## Finding the share of Cs replaced by Rb at which CsH (rock salt) has the desired volume per atom

At what share of Cs replaced by Rb does the volume per atom of CsH (rock salt) reach 28.59 Å³, within 0.20 Å³? This is determined by calculations with PBEsol in VASP 6.6.1. Calculations are possible at 0, 25, 50, 75 and 100 % and at no other settings.

At 100 %, the first calculation yields 26.03 Å³. Since the first run was made at an extreme setting and returned a value that was too low, the search can continue in one direction only. The next run used 50 % and gave 28.66 Å³. This agrees with the target of 28.59 Å³ within the tolerance. The search stops. An interpolation between the runs places the exact target of 28.59 Å³ at about 51.3 %.